We search 12 crystals that contain cadmium for a band gap of 1.92 eV, within 0.04 eV. One candidate is calculated at a time, with HSE06@PBE in GPAW 26.7.0. The crystal structures were relaxed with PBEsol before these calculations. Candidates and their known mean atomic mass:

| candidate | structure | mean atomic mass (u) |
|---|---|---|
| Al2CdTe2Se2 | P1 | 83 |
| Cs2CdPbCl6 | P4/mmm | 80 |
| BeCd2SeS2 | Imm2 | 63 |
| Cd6TeSe3S2 | P31m | 92 |
| Mg2Zn3CdO6 | P3m1 | 38 |
| Ba3Sr2CdO6 | Pmmm | 66 |
| Zn3CdO4 | P-43m | 47 |
| Zn2CdSe3 | P6_3mc | 80 |
| ZnCd4Se5 | Cm | 91 |
| Zn2CdHgS4 | Pm | 72 |
| MgZn2Cd3S6 | P3m1 | 57 |
| CdSiO3 | R32 | 38 |

Earlier results for crystals that contain cadmium show that those with a higher mean atomic mass mostly have a smaller band gap. This guides the choice.

First candidate: CdSiO3. Result: 3.44 eV. Too high. We pick a candidate with a higher mean atomic mass, ZnCd4Se5 (91 u). The result is 1.50 eV. Too low. We pick a candidate with a lower mean atomic mass, Cs2CdPbCl6 (80 u). The result is 1.91 eV. This crystal meets the target of 1.92 eV. The search ends here.